The question here is at which biaxial strain in the (010) plane the band gap of KY2AgO4 (C2/m) reaches 2.06 eV, within 0.01 eV, and calculations with PBEsol in ABINIT are used to answer it. Only the settings -2.4, -1.6, -0.8 and 0 % are open to calculation, which means that the value in question has to be located within this fixed set.

The first run, at 0 %, gives 2.03 eV. The search began at an end of the available settings, where the result proved too low. With every remaining option on the opposite side, the natural next step was -1.6 %, and it produced 2.08 eV. A linear estimate from the last two results places the target at about -0.96 %, so the next run is made at -0.8 %, the closest setting available, and gives 2.06 eV. The value is within the tolerance, so the search stops at this point.